## The share of Se replaced by P at which LaSe (rock salt) has the wanted Poisson's ratio

Which share of Se replaced by P puts the Poisson's ratio of LaSe (rock salt) at 0.252, within 0.002? Calculations with PBEsol in VASP settle it. Runs are only available at 0, 25, 50, 75 and 100 %.

I started at 0 % and got 0.303. The value from the first run, at the edge of the available settings, is too high. That leaves one direction only, and 25 % gives 0.279. The last two runs, joined by a straight line, put the target near 53 %. The closest available, 50 %, gives 0.265. A linear estimate from the last two runs points to about 73 %, so I ran the nearest setting, 75 %: 0.258. A straight line through the last two runs reaches the target at about 96 %. The nearest available setting is 100 %, which gives 0.253. This is within the tolerance, and the search is done.